At which share of O replaced by F does the lattice parameter b of SnO2 (Pbcn) reach 5.7982 Å, within 0.0060 Å? Calculations with r2SCAN in the unnamed code answer this. Runs are possible only at 0, 3.12, 6.25 and 12.5 %.

First run: 3.12 %, giving 5.7712 Å. Since the value is too low and a single run cannot tell the direction, 0 % is tried next, giving 5.7434 Å. A straight line through the last two runs reaches the target at about 6.2 %. The nearest available setting, 6.25 %, gives 5.8012 Å. This falls within the tolerance, so the search for 5.7982 Å ends with three runs.